### Setting the lattice parameter c of TaVS5 (I4mm) by pressure

Task: find the pressure at which the lattice parameter c of TaVS5 (I4mm) reaches 10.5110 Å, within 0.0300 Å. Calculations use PET-OMAD-S in UPET 0.3.1. The run grid is fixed at 0, 1, 2 and 3 GPa. Points between these settings cannot be run.

Start at 0 GPa. Result: 10.9059 Å. It is known that pressure usually shortens the lattice parameters. The value is too high, so 1 GPa is the next setting. It gives 10.7153 Å. By a straight line through the last two results, the target lies at about 2.1 GPa. Closest setting: 2 GPa. It gives 10.5000 Å. This falls within the tolerance, and the search is done.

All runs are listed below in the order they were made.

```
pressure (GPa)    c (Å)
0               10.9059
1               10.7153
2               10.5000
```